This section searches 10 indium-doped crystals for a change in volume per atom of 3.85 %, with a tolerance of 0.20 %. We compute the change in volume per atom of one candidate after another with PBE in VASP 6.6.1. The following table gives, for every candidate, the distance to the site's neighbours known from earlier calculations.

```
candidate  crystal structure                      defect  mean distance to neighbours (Å)
Zr3Cu4Si2              P-62m  In-doped, cell of 27 atoms                            2.606
Al3GaAs3P                R3m  In-doped, cell of 32 atoms                            2.578
WMoPb2O8                 I-4  In-doped, cell of 24 atoms                            2.629
CaPtB2O6                 R-3  In-doped, cell of 40 atoms                            2.173
TiIrO4                  Cmmm  In-doped, cell of 24 atoms                            2.142
Co4Si3Ge                  R3  In-doped, cell of 32 atoms                            2.665
CaBe2Ge2              P4/nmm  In-doped, cell of 30 atoms                            2.525
SiGe3O8                   P2  In-doped, cell of 24 atoms                            2.121
Co3NiSi8               Pm-3m  In-doped, cell of 24 atoms                            2.470
YNbSi2O8                 I-4  In-doped, cell of 24 atoms                            2.105
```

The choice of the next candidate follows a trend seen in earlier results for indium-doped crystals: a larger distance to the site's neighbours mostly comes with a smaller change in volume per atom. A first calculation, for In-doped YNbSi2O8, returns 8.44 %. Since the result exceeds the target, the next candidate has a larger distance to the site's neighbours. We take In-doped CaBe2Ge2 (2.525 Å) and find 1.52 %. This result is too low, so we turn to a crystal with a smaller distance to the site's neighbours: In-doped CaPtB2O6, whose distance to the site's neighbours is 2.173 Å. It gives 1.68 %. Too low a value calls for a smaller distance to the site's neighbours. With 2.121 Å, In-doped SiGe3O8 fits, and its calculation yields 5.36 %. A straight line through the last two results puts the target at a distance to the site's neighbours of about 2.142 Å. Among the remaining candidates, In-doped TiIrO4 comes nearest (2.142 Å), and it gives 2.37 %. After five runs, the search ends without a match. The results so far, together with the rule that guides the search, place the wanted crystal at a distance to the site's neighbours between 2.121 Å and 2.142 Å, but none of the untried candidates falls in that range. The closest result belongs to In-doped TiIrO4, at 2.37 %.